## Finding a match for a specified mean nearest-neighbour distance among crystals of four elements

To find a crystal among 10 crystals of four elements whose mean nearest-neighbour distance equals 1.8691 Å within 0.0200 Å, we calculated the mean nearest-neighbour distance candidate by candidate using SevenNet-0 in SevenNet 0.13.0.

The known values of the mean atomic mass for the candidates are collected in the following table.

```
candidate    structure  mean atomic mass (u)
Cd4SiSnO8         C2/m                 51.74
CoNiRuGe6         P3m1                 72.72
Ba2ZrPbO6       P4/mmm                 66.91
Mg2SiGeO6           Cc                 24.53
TiSnPbC           P3m1                 96.45
NiPdSiGe        Pmc2_1                 66.46
MgSn4Se2S3          Cm                 75.33
Sr2RuSnO6       P4/mbm                 49.10
GaIn2Cu3Se6      P-4m2                 80.32
Zr2SiGeO8         C2/m                 34.26
```

Earlier results for crystals of four elements show that those with a higher mean atomic mass mostly also have a larger mean nearest-neighbour distance, and this trend guided the choice among the candidates.

We began with Sr2RuSnO6, for which the calculation yields 2.1470 Å. The value exceeds the target, and we therefore selected Mg2SiGeO6, whose mean atomic mass of 24.53 u is lower. Its calculation gives 1.7632 Å. Going by a linear estimate through the last two results, the target lies at a mean atomic mass near 31.31 u. Among the remaining crystals, Zr2SiGeO8 is closest with 34.26 u, and it gives 1.8818 Å. Its value matches the target of 1.8691 Å within the tolerance, so this is the crystal that was sought.